Screening crystals of space group P3m1 for a target maximum atomic spin moment

Among 10 crystals of space group P3m1, we look for one whose maximum atomic spin moment is 1.28 μB, give or take 0.03 μB, using LDA in GPAW with local orbitals to calculate one candidate after another. All geometries had first been relaxed with rev-vdW-DF2, a different method from the one used here. The table shows the density of states near the Fermi level for every candidate, taken from earlier calculations.

```
candidate  DOS within 0.2 eV of the Fermi level (states/eV per atom)
ZrVPtSe6                                                       0.397
HfReTe4                                                        0.674
HfVSe2S2                                                       0.371
NbReTe4                                                        0.793
VSnSe2S2                                                       0.435
HfVPtSe6                                                       0.372
VPtSnSe6                                                       0.390
VGe2SbTe5                                                      0.455
TiVPtSe6                                                       0.425
NbVSe2S2                                                       0.654
```

Among crystals of space group P3m1, a higher density of states near the Fermi level has mostly gone with a smaller maximum atomic spin moment in earlier results, and the search uses this to pick candidates.

The first candidate is NbVSe2S2, with a maximum atomic spin moment of 0.60 μB. The result lies below the target. We move to a crystal with a lower density of states near the Fermi level, VPtSnSe6 (0.390 states/eV per atom), and get 1.34 μB. A straight-line estimate from the last two runs calls for a density of states near the Fermi level of around 0.411 states/eV per atom. Next comes ZrVPtSe6, the nearest remaining candidate at 0.397 states/eV per atom, which gives 1.27 μB. This is the crystal the search was looking for, found after three runs.